### The biaxial strain in the (0001) plane at which CaCN2 (R-3m) reaches a chosen band gap

The question is which biaxial strain in the (0001) plane gives CaCN2 (R-3m) a band gap of 3.41 eV, to within 0.01 eV, and it is answered by PBEsol calculations in Quantum ESPRESSO 7.5. Calculations are available only at -0.8, 0, +0.8 and +1.6 %, so the answer has to be chosen from among these settings.

The search opens with a run at 0 %, which gives 3.53 eV. This is too high, and with a single run it is not clear which way to go, so a second run is made at +1.6 %. It gives 3.41 eV. This is within the tolerance, so the search ends here after two runs.